### Adjusting strain along [001] under uniaxial stress to reach a target transverse strain in KAuO2 (Cmcm)

This section reports on a search for the strain along [001] under uniaxial stress at which KAuO2 (Cmcm) attains a transverse strain of 0.314 %, with a tolerance of 0.060 %. All runs use PBE in VASP. The runs are restricted to -2, -1, +1 and +2 %, and no other settings are available.

The initial run was made at -2 % and produced 0.599 %. It is established that a crystal that is stretched in one direction usually shrinks across it. Given that the value so far is too high, the next setting to examine is -1 %, and its result is 0.292 %. The result is within the tolerance, so no further runs are required.